Finding a crystal with a chosen formation energy among crystals of space group P1

Which of 12 crystals of space group P1 has a formation energy of −0.9137 eV/atom, within 0.0700 eV/atom? The formation energy is calculated for one candidate at a time with MACE-MPA-0 in MACE.

Earlier calculations give the mean nearest-neighbour distance of each candidate, as listed below.

| candidate | mean nearest-neighbour distance (Å) |
|---|---|
| Al6GaInB4As12 | 2.2694 |
| AlGa6InN8 | 1.9509 |
| GeCO4 | 1.4973 |
| Zn4SiGe2SnN8 | 1.8985 |
| MgZn3Si4N8 | 1.8337 |
| GeO2 | 1.7630 |
| SiGe3N4O2 | 1.7447 |
| Si2GeSn3O12 | 1.7512 |
| KBa2Na3Sn2O8 | 2.2576 |
| MgCd2HgS4 | 2.5237 |
| ZrHfSi2O8 | 1.7097 |
| SiGe3O8 | 1.7076 |

In earlier results for crystals of space group P1, mean nearest-neighbour distance and formation energy have mostly risen together, a larger mean nearest-neighbour distance going with a higher formation energy. This helps decide which candidate to try.

1. Starting with Zn4SiGe2SnN8, the formation energy comes out at −0.3251 eV/atom.
2. The result is above the target. The next candidate, ZrHfSi2O8, has a smaller mean nearest-neighbour distance of 1.7097 Å and gives −3.1467 eV/atom.
3. A straight line through the last two results puts the target at a mean nearest-neighbour distance of about 1.8591 Å. Among the crystals left, MgZn3Si4N8 comes nearest, at 1.8337 Å, and gives −0.9449 eV/atom.

Since the value is within the tolerance, this crystal is the answer, and no further crystals need to be checked.